Search for a given bulk modulus among crystals of three elements

To find which of 8 crystals of three elements came to a bulk modulus of 164 GPa, within 4 GPa, candidates were calculated singly in VASP 6.6.1 with LDA.

The following table lists the mean nearest-neighbour distance of every candidate, as obtained in earlier calculations.

```
candidate  structure  mean nearest-neighbour distance (Å)
TaNbBi2         Imm2                                2.834
Al2AsP           R3m                                2.380
HfNbN2        P4/mmm                                2.204
Al2SbAs         P3m1                                2.516
HfAg3C         Pm-3m                                2.302
CuScO2      P6_3/mmc                                1.870
Y4SeS3         Pm-3m                                2.741
Cd6SeS5         P3m1                                2.508
```

The choice of candidates followed earlier results for crystals of three elements, in which a larger mean nearest-neighbour distance mostly came with a lower bulk modulus. The first candidate was Al2SbAs, whose bulk modulus came out as 64 GPa. A candidate with a smaller mean nearest-neighbour distance was needed because the result was too low. HfNbN2, with 2.204 Å, gave 328 GPa. A straight line through the last two results put the target at a mean nearest-neighbour distance of about 2.398 Å. Of the remaining candidates, Al2AsP came nearest, at 2.380 Å, and it gave 82 GPa. Taking a linear estimate through the two latest results, the target corresponded to a mean nearest-neighbour distance of about 2.321 Å. HfAg3C came nearest with 2.302 Å and gave 160 GPa. This crystal matched the target of 164 GPa, and the search was ended after four runs.